Among 10 point defects in crystals that contain hafnium, one with a maximum gap near the Fermi level of 3.07 eV, within 0.10 eV, is sought. Calculations use HSE06 in the unnamed plane-wave code, one candidate per run. The table lists the change in volume per atom of every candidate, taken from earlier calculations.

```
candidate	crystal structure	defect	change in volume (%)
CaHf2PbO6	Imm2	La-doped, cell of 40 atoms	1.068
Hf3N4	I-43d	Au-doped, cell of 28 atoms	1.619
HfPbO3	R3c	Ag-doped, cell of 30 atoms	-3.344
SrHfO3	I4/mcm	12.5% Ta	-0.620
BaHfN2	P4/nmm	Ti-doped, cell of 32 atoms	-1.448
Sr2Hf3O8	C2/m	S-doped, cell of 26 atoms	2.868
HfO2	P4_2/nmc	6.25% W	-0.823
La2MgHfO6	P2_1/c	S-doped, cell of 40 atoms	3.069
Hf2CN4	P-3m1	Zr-doped, cell of 28 atoms	0.148
HfSiO4	I4_1/amd	Pd-doped, cell of 48 atoms	1.884
```

The choice is guided by earlier results for point defects in crystals that contain hafnium: where the change in volume per atom is larger, the maximum gap near the Fermi level is mostly larger as well.

The search starts with S-doped Sr2Hf3O8: maximum gap near the Fermi level is 5.15 eV. Zr-doped Hf2CN4 follows, chosen for its smaller change in volume per atom of 0.148 %. Result: 3.46 eV. The last two results, joined by a straight line, point to a change in volume per atom of about −0.480 %. Next is SrHfO3 with 12.5% Ta (−0.620 %): 4.98 eV. The rule of thumb fails for SrHfO3 with 12.5% Ta: its result is further from the target. Factors besides change in volume per atom play a part. To bring the value down, Ag-doped HfPbO3 (change in volume per atom −3.344 %, so smaller) is tried: 3.02 eV. That meets the target within the tolerance. This crystal is the one sought, and the search ends here.